Among 9 crystals of space group C2/m, one with a density of 13.549 g/cm³, within 0.400 g/cm³, is sought. The density is obtained with PBEsol in the unnamed code, one candidate per run.

Known values of mean atomic mass for all candidates are listed here.

| candidate | mean atomic mass (u) |
|---|---|
| Cr2CoSe4 | 68.40 |
| AlInIr4B4 | 95.39 |
| Ta8Nb2B5 | 112.50 |
| TiVSn2S8 | 49.39 |
| Zn2Sn5O7 | 59.74 |
| Sc6As2S | 50.18 |
| Ca2MgHg3O6 | 66.85 |
| TaAl6W | 65.84 |
| Sc2Al3GaN6 | 27.05 |

In earlier results for crystals of space group C2/m, the mean atomic mass and the density mostly rise together: a higher mean atomic mass comes with a higher density. This is used to select candidates. The search starts with TaAl6W, which gives 7.177 g/cm³. Below target. Next is AlInIr4B4, chosen for its higher mean atomic mass (95.39 u), with the result 13.462 g/cm³. This crystal is the one that was looked for, and the search ends here.